Ionisation energy among films that contain sulfur

The task is to find, among 15 films that contain sulfur, a crystal whose ionisation energy is 5.9 eV to within 0.1 eV. The ionisation energy is computed with LDA in Quantum ESPRESSO, one crystal after another. From earlier calculations we have the following values of mean nearest-neighbour distance for the candidates.

```
candidate           crystal structure                    film  mean nearest-neighbour distance (Å)
MgZn3CdS5(11-20)                  R3m                   3.8 Å                                 2.25
Zn2GeS4(101)                    I-42m                   4.7 Å                                 2.19
Ti3S2O4(001)                        –   9 Å, S at the surface                                 1.91
Pb5SeS4(100)                   I4/mmm                   4.2 Å                                 2.69
Si4SO7(110)                         –  12 Å, S at the surface                                 1.63
SrS(001)                    rock salt                  17.7 Å                                 2.93
Zn3Cd2Se2S3(11-20)                R3m                   5.9 Å                                 2.32
ZnS(11-20)                        R3m                   7.5 Å                                 2.24
CdHgSeS(11-20)                   P3m1                   6.3 Å                                 2.49
FeS2(001)                           –   8 Å, S at the surface                                 2.13
Cd5Te4S(11-20)                    R3m                   4.5 Å                                 2.63
Zn5Se2S3(11-20)                   R3m                   5.7 Å                                 2.28
Sc2SeS2(100)                    I-4m2                   7.6 Å                                 2.46
Pb2SeS(110)                    P4/mmm                   8.9 Å                                 2.87
ZnCd2Te2S(010)                   Imm2                   8.6 Å                                 2.54
```

What we know from films that contain sulfur is that a larger mean nearest-neighbour distance tends to come with a lower ionisation energy. The choice of candidates follows from this. Our first candidate, Si4SO7(110), gives 7.2 eV. That is too high, so the next candidate has a larger mean nearest-neighbour distance: MgZn3CdS5(11-20), with 2.25 Å. It gives 6.3 eV. The linear estimate through the last two points is a mean nearest-neighbour distance of about 2.53 Å. We calculate ZnCd2Te2S(010), whose mean nearest-neighbour distance of 2.54 Å is closest, and get 5.3 eV. Fitting a straight line to the last two results points to a mean nearest-neighbour distance of about 2.37 Å. The nearest candidate left is Zn3Cd2Se2S3(11-20) with 2.32 Å, and we find 6.2 eV. A straight line through the last two results puts the target at a mean nearest-neighbour distance of about 2.39 Å. Of the crystals left, Sc2SeS2(100) comes nearest (2.46 Å), and it gives 5.8 eV. The search ends here, since this is the crystal we wanted.